### The Grüneisen parameter of crystals with the antifluorite structure and the choice of a candidate

Calculations with PBEsol in Quantum ESPRESSO are made for one candidate after another, to find which of 13 crystals with the antifluorite structure has a Grüneisen parameter of 2.05 within 0.03. The table below lists the formation energy for each candidate, taken from earlier calculations.

| candidate | formation energy (eV/atom) |
|---|---|
| Rb2S | -1.04 |
| Ca2Pb | -0.55 |
| Ga2Pt | -0.58 |
| Al2Pd | -0.61 |
| In2Pt | -0.49 |
| Na2Te | -0.89 |
| K2Te | -1.00 |
| Al2Cu | -0.19 |
| Hg2Ge | 0.16 |
| In2Au | -0.25 |
| Mg2Si | -0.15 |
| Ga2Pd | -0.45 |
| Ga2Au | -0.25 |

The choice is guided by earlier results for crystals with the antifluorite structure: in these, a higher formation energy mostly accompanies a larger Grüneisen parameter.

The first candidate is In2Pt, whose Grüneisen parameter comes out as 1.92.

Since the result is too low, In2Au is chosen next for its higher formation energy of -0.25 eV/atom. The result is 2.05.

This crystal fulfils the requirement. No further candidates are examined.